The aim is to find the biaxial strain in the (001) plane that gives CaH2CClO3 (C2/m) a volume per atom of 11.845 Å³, within 0.030 Å³. This is worked out with a series of calculations using PET-MAD-S 1.6 in UPET. The possible settings are -2, -1, 0, +1 and +2 %. Runs at other values are not an option.

The search opens at +2 %, with a result of 12.158 Å³. The value so far is too high. Since stretching a crystal usually gives it more volume, the next setting to try is 0 %, which gives 11.840 Å³.

This is close enough to the target of 11.845 Å³, and the search stops. An interpolation between the runs suggests that exactly 11.845 Å³ would come at about +0.03 %.